The search covers 11 crystals of four elements. The goal is a formation energy of −1.7852 eV/atom, within 0.0700 eV/atom. Each candidate is calculated in turn with PBEsol in VASP 6.6.1.

Earlier calculations give the mean nearest-neighbour distance for each candidate. They are listed below.

```
candidate,structure,mean nearest-neighbour distance (Å)
AlAuIr3B7,Pm,2.01
Sn3TeSeS2,P-1,2.74
V2AuSbO7,C2,1.76
V2ZnCdO7,C2/m,1.79
TiNbMo2Si4,Pmm2,2.59
CrNiPd2O4,P2/m,1.95
Co4CuPdPt2,P2/m,2.58
Ta3Nb3C2N,P3,2.16
Mn3Co2PtSb3,P3m1,2.47
ZrSnSe2S2,P-4,2.47
ZrTi2CN2,P3m1,2.16
```

Earlier results on crystals of four elements give a trend. Where the mean nearest-neighbour distance is larger, the formation energy is mostly higher. The choice of candidate follows it. The first candidate is TiNbMo2Si4. Its formation energy comes out at −0.4041 eV/atom. This is above the target. A candidate with a smaller mean nearest-neighbour distance is needed, and CrNiPd2O4 (1.95 Å) is chosen. It gives −1.0735 eV/atom. The result lies above the target. Next is V2AuSbO7, with a smaller mean nearest-neighbour distance of 1.76 Å. It gives −1.7789 eV/atom. This is the crystal that was sought. The search ends.